The search looks among 11 crystals that contain copper for one with a Young's modulus of 108.24 GPa, within 4.00 GPa. Each candidate is calculated in turn with SevenNet-l3i5 in SevenNet. The volume per atom of every candidate is known from earlier calculations. It is listed in the following table.

| candidate | volume per atom (Å³) |
|---|---|
| Ga2CuAgTe2SeS (P1) | 25.970 |
| CdCuO2 (P4/mmm) | 11.790 |
| Co8CuAg2Ir (Pm) | 12.667 |
| Cu3Si2GeP6 (C2) | 18.354 |
| CoCu (R-3m) | 11.466 |
| Al3CuRh (P-3m1) | 15.452 |
| InCuSn (P3m1) | 22.405 |
| TiCdCu2Se4 (I-42m) | 24.230 |
| Al3CoCu (P3m1) | 14.202 |
| TiCu (CsCl type) | 14.601 |
| Al6CuW (P4/mmm) | 14.740 |

Among crystals that contain copper, a larger volume per atom mostly goes with a lower Young's modulus, according to earlier results. The search made use of this. TiCdCu2Se4 is calculated first. Its Young's modulus comes out as 39.36 GPa. The result is too low. The next crystal, Cu3Si2GeP6, has a smaller volume per atom of 18.354 Å³. It yields 74.95 GPa. The last two results define a straight line. It reaches the target near a volume per atom of 12.858 Å³. Co8CuAg2Ir, with 12.667 Å³, is closest. It yields 137.42 GPa. A straight line through the two latest results points to a volume per atom near 15.323 Å³. Al3CuRh has a volume per atom of 15.452 Å³, the closest among those left. The result is 108.40 GPa. This crystal is the one sought. The search needed four runs in total.